Goal: find the share of Ga replaced by Al at which the Debye temperature of GaInSb2 (P3m1) reaches 229.7 K, within 0.7 K. Calculated with PBEsol in VASP 6.6.1. The available settings are 0, 33.3, 66.7 and 100 %. Nothing in between can be run.

First run at 66.7 %: 223.1 K. Value too low so far. Direction unknown, so tried 0 %. Got 216.1 K. Last step made it worse. Reversed to 100 %. Value: 229.4 K. Close enough to 229.7 K. Search done after three runs.